Which biaxial strain in the (0001) plane gives Co7NiSi8 (R3) the volume per atom we want?

We want to know at which biaxial strain in the (0001) plane the volume per atom of Co7NiSi8 (R3) comes to 11.00 Å³, allowing 0.02 Å³ either way. PET-OMat-S calculations in UPET 0.3.1 will tell us. Keep in mind that runs exist for -1.5, -0.75, 0, +0.75 and +1.5 % only.

We start at 0 % and get 10.91 Å³.
We move to +1.5 %, since the value so far is too low and stretching a crystal usually gives it more volume. This run gives 11.11 Å³.
Drawing a straight line through the last two results, we expect the target at about +0.68 %. We run at the closest available setting, +0.75 %, and get 11.01 Å³.
This is within the tolerance, so the search ends here.

The table below lists all the runs described above, in the order in which they were made.

\begin{tabular}{lr}
\hline
strain (\%) & volume per atom (Å³) \\
\hline
0 & 10.91 \\
1.5 & 11.11 \\
0.75 & 11.01 \\
\hline
\end{tabular}